At what thickness of a film with (111) faces does the mean nearest-neighbour distance of Ni (fcc) come to 2.4659 Å (within 0.0004 Å)? To find out, we ran PBE calculations in VASP 6.6.1. The available settings are 6.1, 8.1, 10.2 and 12.2 Å, and no others can be run.

At 6.1 Å, the first calculation gives 2.4621 Å. The first run already used the setting at one end of the range, and the result came out too low. That leaves only the settings on one side, so the next run uses 10.2 Å, which gives 2.4695 Å. Since the target falls between 6.1 Å and 10.2 Å, the next run is at 8.1 Å, in between. The result is 2.4659 Å. With that, the result is inside the tolerance and no further runs are needed.